Results of the change in volume per atom search over indium-doped crystals

Among 10 indium-doped crystals, I looked for one with a change in volume per atom of 0.817 %, within 0.100 %, calculating one at a time with MACE-MPA-0 in MACE 0.3.16.

For each candidate, the distance to the site's neighbours is known from previous calculations:

```
candidate  crystal structure                                                              defect  mean distance to neighbours (Å)
CoNiSi4               P4/nmm                                          In-doped, cell of 48 atoms                            2.507
Y3SnC                  Pm-3m                                          In-doped, cell of 40 atoms                            3.440
ScAl2GaO6                 R3                                          In-doped, cell of 40 atoms                            2.173
TiIrO4               P-42_1m                                          In-doped, cell of 24 atoms                            2.144
Sc6TeO12                 R-3                                          In-doped, cell of 38 atoms                            2.208
W4Si7Ge                 Amm2                                          In-doped, cell of 36 atoms                            2.710
Sn2PbC3                 P3m1                                          In-doped, cell of 24 atoms                            2.272
GaN                 wurtzite                                          In-doped, cell of 36 atoms                            2.125
ZrSiC2                   R3m                                          In-doped, cell of 28 atoms                            2.420
Cd2TeS                  P3m1  In-doped, +3% biaxial strain in the (0001) plane, cell of 36 atoms                            2.671
```

Among indium-doped crystals, a larger distance to the site's neighbours has mostly gone with a smaller change in volume per atom in earlier results. That steered which candidate I picked next.

In-doped Sn2PbC3 came first and gave 0.198 %. That is too low, so the next candidate needed a smaller distance to the site's neighbours: In-doped GaN, with 2.125 Å. It gave 1.688 %. A straight line through the last two results puts the target at a distance to the site's neighbours of about 2.211 Å. Of the candidates left, In-doped Sc6TeO12 comes nearest (2.208 Å), and it gave 0.753 %. Since this is within the tolerance, this crystal is the answer, found after three runs.